Tuning the transverse strain of LaRu4P12 (Im-3) by strain along [001] under uniaxial stress

We search for the strain along [001] under uniaxial stress that brings the transverse strain of LaRu4P12 (Im-3) to −0.25 % ± 0.02 %, using r2SCAN in the unnamed plane-wave code. The accessible settings are limited to -1, -0.5, +0.5 and +1 %.

A first calculation at +0.5 % returns −0.12 %.
The value so far is too high. Since a crystal that is stretched in one direction usually shrinks across it, the next run uses +1 %, which gives −0.24 %.
The tolerance is met, and the search concludes.